**Biaxial strain in the (001) plane as a control on the volume per atom of Ti2WGe6 (C222)**

This section traces a search for the biaxial strain in the (001) plane at which the volume per atom of Ti2WGe6 (C222) equals 15.43 Å³, within 0.07 Å³, based on MACE-MPA-0 calculations performed in MACE 0.3.16. No settings other than -3, -1.5, 0, +1.5 and +3 % were considered in the runs.

A first calculation at -3 % gives a value of 15.11 Å³.

The current value is too low, and the physics offers a clear guide here: stretching a crystal usually gives it more volume. Following this, the search turns to -1.5 %, where the value is 15.44 Å³.

With the result now inside the tolerance, the search ends. It required two runs in all.